Finding a crystal with a set substitution energy among bromine-doped crystals

The question is which of 11 bromine-doped crystals reaches a substitution energy of -0.349 eV, within 0.040 eV. We answer it by calculating one candidate after the other with MACE-MPA-0 in MACE.

Earlier calculations have already provided the distance to the site's neighbours for all candidates. They are collected in the following table.

```json
[
  {"candidate": "InCuSe2", "crystal structure": "I-42d", "defect": "Br-doped, cell of 32 atoms", "mean distance to neighbours (Å)": 2.8328},
  {"candidate": "In2S3", "crystal structure": "R-3c", "defect": "Br-doped, cell of 30 atoms", "mean distance to neighbours (Å)": 2.9780},
  {"candidate": "ZnHg3Se2S2", "crystal structure": "Pmm2", "defect": "Br-doped, cell of 32 atoms", "mean distance to neighbours (Å)": 2.9056},
  {"candidate": "Mg2Cd4Se3S3", "crystal structure": "P-3m1", "defect": "Br-doped, cell of 36 atoms", "mean distance to neighbours (Å)": 2.9168},
  {"candidate": "Mg3SeS2", "crystal structure": "C2/m", "defect": "Br-doped, +2% biaxial strain in the (11-20) plane, cell of 24 atoms", "mean distance to neighbours (Å)": 2.8020},
  {"candidate": "Ag2HgSnSe2S2", "crystal structure": "C2", "defect": "Br-doped, cell of 32 atoms", "mean distance to neighbours (Å)": 3.0002},
  {"candidate": "SbAsTe2Se", "crystal structure": "C2", "defect": "Br-doped, cell of 30 atoms", "mean distance to neighbours (Å)": 3.3343},
  {"candidate": "CuBiSeO", "crystal structure": "P4/nmm", "defect": "Br-doped, cell of 32 atoms", "mean distance to neighbours (Å)": 3.1473},
  {"candidate": "Mg3TeSeS", "crystal structure": "Imm2", "defect": "Br-doped, cell of 30 atoms", "mean distance to neighbours (Å)": 2.9150},
  {"candidate": "RbI", "crystal structure": "rock salt", "defect": "Br-doped, cell of 32 atoms", "mean distance to neighbours (Å)": 3.6120},
  {"candidate": "GeS", "crystal structure": "–", "defect": "Br-doped, sheet, cell of 32 atoms", "mean distance to neighbours (Å)": 2.8855}
]
```

To choose the next candidate, we use a trend seen in earlier results for bromine-doped crystals: where the distance to the site's neighbours is larger, the substitution energy is mostly lower.

Our first candidate, Br-doped Mg3SeS2, has a substitution energy of 1.023 eV. The result is above the target. We therefore try Br-doped SbAsTe2Se, with a larger distance to the site's neighbours of 3.3343 Å, and obtain -0.318 eV. The search is finished, since this crystal comes close enough to -0.349 eV. It took two runs.